Which biaxial strain in the (0001) plane gives AlGa2P3 (P3m1) the wanted volume per atom

We search for the biaxial strain in the (0001) plane that brings the volume per atom of AlGa2P3 (P3m1) to 20.591 Å³, with a tolerance of 0.050 Å³. Each run uses MACE-MPA-0+D3(BJ) in MACE. The calculations can be set up for the following settings and no others: -1.2, 0, +1.2 and +2.4 %.

At -1.2 %, the first calculation yields 19.902 Å³.

The value so far is too low. Since stretching a crystal usually gives it more volume, the next run uses 0 %. It gives 20.228 Å³.

A straight line through the last two runs reaches the target at about +1.3 %. The nearest available setting is +1.2 %, which gives 20.561 Å³.

The result lies within the tolerance, and the target of 20.591 Å³ is met after three runs.